Goal: find among 12 crystals of space group I2_12_12_1 a crystal whose Young's modulus is 106.03 GPa, within 2.00 GPa. Each candidate was calculated separately with PET-MAD-S 1.6 in UPET 0.3.1. From earlier calculations we had the following values of mean nearest-neighbour distance for the candidates.

```json
[
  {"candidate": "ZnSnAsP", "mean nearest-neighbour distance (Å)": 2.445},
  {"candidate": "InCuAsCl", "mean nearest-neighbour distance (Å)": 2.422},
  {"candidate": "ZnGeAsP", "mean nearest-neighbour distance (Å)": 2.381},
  {"candidate": "GaCuAsBr", "mean nearest-neighbour distance (Å)": 2.410},
  {"candidate": "CdSnAsP", "mean nearest-neighbour distance (Å)": 2.571},
  {"candidate": "AlCuBrN", "mean nearest-neighbour distance (Å)": 2.019},
  {"candidate": "BeGeAsP", "mean nearest-neighbour distance (Å)": 2.246},
  {"candidate": "AlGaSbAs", "mean nearest-neighbour distance (Å)": 2.521},
  {"candidate": "Zn3Sn2PbAs2P4", "mean nearest-neighbour distance (Å)": 2.438},
  {"candidate": "CdPbAsP", "mean nearest-neighbour distance (Å)": 2.607},
  {"candidate": "MgGeSbAs", "mean nearest-neighbour distance (Å)": 2.558},
  {"candidate": "InAg5AuSn", "mean nearest-neighbour distance (Å)": 2.951}
]
```

Earlier results for crystals of space group I2_12_12_1 showed that those with a larger mean nearest-neighbour distance mostly have a lower Young's modulus. This guided the choice of candidates.

The first candidate was BeGeAsP, and its Young's modulus came out as 135.38 GPa. Since the result was too high, we chose ZnSnAsP, with a larger mean nearest-neighbour distance (2.445 Å). Its result was 89.65 GPa. Joining the last two results by a straight line gave a mean nearest-neighbour distance of about 2.374 Å. We took ZnGeAsP, the nearest remaining candidate at 2.381 Å, and got 106.88 GPa. It was within the tolerance, so this crystal was the one sought and the search stopped.